# The pressure at which TaB2 (P6/mmm) reaches a target Fermi velocity

We look for the pressure that brings the Fermi velocity of TaB2 (P6/mmm) to 9.32 ×10⁵ m/s within 0.01 ×10⁵ m/s, using SCAN in GPAW 26.7.0. Only 0, 2, 4 and 6 GPa are available as settings for the runs.

The search begins at 0 GPa, which gives 9.20 ×10⁵ m/s.

The first run uses the extreme setting and gives a value that is too low. Only settings on one side remain, so the search moves to 2 GPa, which gives 9.28 ×10⁵ m/s.

Still short of the target, we step further to 6 GPa, which returns 9.42 ×10⁵ m/s.

The last two runs, joined by a straight line, reach the target near 3.1 GPa. The run at 4 GPa, the nearest setting, returns 9.35 ×10⁵ m/s.

We find no setting that satisfies the tolerance. The target 9.32 ×10⁵ m/s falls between the results of the adjacent settings 2 GPa and 4 GPa. The nearer one is 4 GPa, at 9.35 ×10⁵ m/s, and a straight line through both results crosses the target at about 3.1 GPa.